The question is this. At which biaxial strain in the (100) plane does the density of MgGeO3 (Cmcm) reach 5.143 g/cm³, within 0.008 g/cm³? Calculations with CHGNet 0.3.0 in the chgnet package will answer it. Runs are possible at -1, -0.5, 0, +0.5 and +1 %, and at no other setting.

The search starts at 0 %, which gives 5.060 g/cm³. So far the result is too low. It is known that stretching a crystal usually lowers its density. The search therefore moves to −1 %. The value there is 5.147 g/cm³.

This lies within the tolerance of the target, so the search ends. If we interpolate between the runs, exactly 5.143 g/cm³ corresponds to about −0.954 %.